### Exercise: setting the ionisation energy of GaTe (P6_3/mmc) by changing the number of layers

Using PBEsol+D3(BJ) in GPAW, we search for the number of layers at which the ionisation energy of GaTe (P6_3/mmc) equals 5.1 eV within 0.1 eV. The structures used here come from an earlier relaxation with PBE+D3(BJ). Keep in mind that runs exist for 1, 2, 3 and 4 layers only.

Starting at 3 layers, we obtain 4.5 eV.

That is too low. One run does not show which way to go, so the second run is at 2 layers. It gives 4.7 eV.

This is an improvement, but not yet enough, so we continue to 1 layer and get 5.1 eV.

We are within the tolerance now, so the search stops here after three runs.